## Screening crystals of space group Cmm2 by Young's modulus

Which of 12 crystals of space group Cmm2 has a Young's modulus of 183 GPa, to within 9 GPa? The Young's modulus is calculated for one candidate at a time, with MACE-MPA-0 in MACE 0.3.16. The table below lists the volume per atom of every candidate, taken from earlier calculations.

\begin{tabular}{lr}
\hline
candidate & volume per atom (Å³) \\
\hline
HfSi2GeO8 & 9.5 \\
Hf2NbIrO8 & 12.3 \\
ZrTi2Pb3O9 & 14.8 \\
Hf2VIrO8 & 11.8 \\
Hf2SiSnO8 & 11.4 \\
TaAu3Te2S2 & 28.4 \\
Ni3Pt5 & 14.1 \\
Si5Sn2Pb & 26.1 \\
MgZn3Se2S2 & 22.7 \\
Hf2TaIrO8 & 12.2 \\
Ba3HfTi2O9 & 13.9 \\
HfGeSn2O8 & 11.8 \\
\hline
\end{tabular}

Among crystals of space group Cmm2, a larger volume per atom has mostly gone with a lower Young's modulus in earlier results. This helps us decide which candidate to try.

Our first candidate, MgZn3Se2S2, gives 67 GPa.

The result is below the target, so we move to a crystal with a smaller volume per atom. We choose ZrTi2Pb3O9 (14.8 Å³), which gives 85 GPa.

Too low. A smaller volume per atom should help, so HfSi2GeO8 is next, with a volume per atom of 9.5 Å³. It gives 374 GPa.

From a straight line through the two most recent results, we need a volume per atom of about 13.0 Å³. Hf2NbIrO8, with 12.3 Å³, is the closest of the remaining candidates and gives 207 GPa.

This is too high, so the next candidate should have a larger volume per atom: Ba3HfTi2O9, with 13.9 Å³. It gives 201 GPa.

The result is above the target, so we move to a crystal with a larger volume per atom. We choose Ni3Pt5 (14.1 Å³), which gives 189 GPa.

The target of 183 GPa is met within the tolerance, so this is the crystal we wanted.